This memo describes a search for the share of Se replaced by S at which PtSe2 (single layer) has a mean nearest-neighbour distance of 2.4155 Å, with a tolerance of 0.0050 Å. The calculations use PBE in VASP. Calculations are available only at the following settings: 0, 33.3, 66.7, 83.3 and 100 %.

At 33.3 %, the initial run gives 2.4596 Å. With the value too high and only one run available, the correct direction is unknown. A run at 83.3 % gives 2.4123 Å. This meets the tolerance, and the search is complete after two runs.